## Finding the share of Al replaced by Ti at which AlN (rock salt) has a given lattice parameter a

We want the lattice parameter a of AlN (rock salt) to be 4.12 Å, within 0.01 Å. The question is which share of Al replaced by Ti gives this. Calculations with LDA in SIESTA answer it. The runs can be done at 0, 25, 50, 75 and 100 %. No other settings are possible.

We start at 25 %. The result is 4.08 Å. This is too low. One run does not show which way to go. So a second run is made at 50 %. It gives 4.12 Å. The target of 4.12 Å is reached within the tolerance. The search ends after two runs.